## Adjusting thickness of a film with (010) faces to reach a target ionisation energy for AlBN2 (Pmc2_1)

I want the thickness of a film with (010) faces that brings the ionisation energy of AlBN2 (Pmc2_1) to 5.252 eV, within 0.004 eV, and I find it through vdW-DF calculations in SIESTA. The crystal structures used here had been relaxed beforehand with r2SCAN. Runs are possible at 5, 10.1, 15.1 and 20.1 Å, and at no settings outside this list.

At 15.1 Å, the first calculation yields 5.244 eV.

The value is below the target. With a single run I cannot tell which direction raises it, so I try 10.1 Å next and get 5.253 eV.

The search is complete after two runs, as the result falls within the tolerance.